The aim here is to find the strain along [100] under uniaxial stress that gives Al2Ga3InSb6 (Cm) a transverse strain of -0.3 % within 0.1 %. All calculations were done with PBEsol in SIESTA 5.4.2. Only -1.6, -0.8, +0.8 and +1.6 % can be used as settings.

A first run at -1.6 % results in 0.5 %. At this point the result was too high. It is known that a crystal that is stretched in one direction usually shrinks across it, so the next run used -0.8 % and gave 0.2 %. A straight line through the last two runs reaches the target at about +0.53 %. The nearest available setting is +0.8 %, which gives -0.2 %. The value is within the tolerance, so the search was complete after three runs.